We have 10 crystals with the zinc-blende structure. We want one whose minimum direct gap is 2.51 eV, give or take 0.10 eV. Candidates are calculated one by one with r2SCAN in VASP. Before these calculations, each crystal structure had been relaxed with PBE. The known values of mean atomic mass for the candidates are as follows.

| candidate | mean atomic mass (u) |
|---|---|
| CdTe | 120 |
| AlSb | 74 |
| GaP | 50 |
| ZnSe | 72 |
| ZnTe | 96 |
| AlP | 29 |
| GaAs | 72 |
| AlN | 20 |
| InP | 73 |
| ZnS | 49 |

We use a rule from earlier results for crystals with the zinc-blende structure. A higher mean atomic mass usually comes with a smaller minimum direct gap. This guides the choice. ZnTe comes first. Its minimum direct gap is 1.67 eV. This is below the target. Next comes AlSb, whose mean atomic mass is lower: 74 u. It gives 1.81 eV. The result is below the target. We move to GaP, with a lower mean atomic mass of 50 u. Its result is 2.09 eV. A lower mean atomic mass should bring the value up. So we try ZnS, at 49 u. The result is 2.57 eV. That matches 2.51 eV. The search ends after four runs.